The task is to find a biaxial strain in the (001) plane for HfSiSnO6 (P2). At that biaxial strain in the (001) plane, the minimum direct gap should be 3.32 eV, within 0.01 eV. Calculations with PBE in GPAW 26.7.0 answer this. The settings at which a calculation may be performed are restricted to -2, -1, 0, +1 and +2 %.

Start at 0 %. The result is 3.39 eV.
This is too high. One run does not show which way to go. So the second run is at -1 %. It gives 3.44 eV.
A linear estimate from the last two runs points to about +1.4 %. The run at +1 % is the nearest possible. Its value is 3.32 eV.
This result is within the tolerance. In total the search used three runs.

The next table gathers the runs. Each row is one run, in the order it was made.

```
strain (%)  minimum direct gap (eV)
0                              3.39
-1                             3.44
1                              3.32
```